Objective: an effective electron mass of 0.601 mₑ ± 0.020 mₑ among 11 crystals that contain boron. Method: LDA in CP2K, one candidate per run. For each candidate, the band gap from earlier calculations is as follows.

| candidate | band gap (eV) |
|---|---|
| Al2GaB3N6 (P31m) | 4.0 |
| Al2GaB2As5 (Imm2) | 0.3 |
| BSbO4 (I-4) | 2.8 |
| Al2InB3N6 (P31m) | 3.2 |
| AlGa2BAs4 (Cm) | 0.5 |
| Al2GaBN4 (Pmm2) | 2.7 |
| AlBP2 (R3m) | 0.4 |
| AlBSbP (P3m1) | 0.7 |
| AlInB2N4 (P3m1) | 0.9 |
| In2BN3 (P3m1) | 0.5 |
| BN (P-6m2) | 4.2 |

The choice of candidates follows a trend seen earlier for crystals that contain boron. Where the band gap is larger, the effective electron mass is mostly larger as well. The first candidate is Al2GaB3N6. Its effective electron mass comes out as 0.695 mₑ. The value exceeds the target. Next is Al2InB3N6, which has a smaller band gap (3.2 eV). Result: 0.606 mₑ. The search ends here with this crystal. Total: two runs.